Calculations with PBEsol in VASP serve to find the biaxial strain in the (0001) plane at which the density of AlGa3AsP3 (R3m) equals 3.92 g/cm³ within 0.01 g/cm³. No settings other than 0, +1, +2 and +3 % were accessible to the calculations.

The first run, at 0 %, gives 4.03 g/cm³. Since stretching a crystal usually lowers its density and the present value is too high, +2 % is the natural next setting. It yields 3.91 g/cm³. The search thus ends after two runs, the target of 3.92 g/cm³ being met within the tolerance. By interpolation between the runs, the setting for exactly 3.92 g/cm³ is about +1.83 %.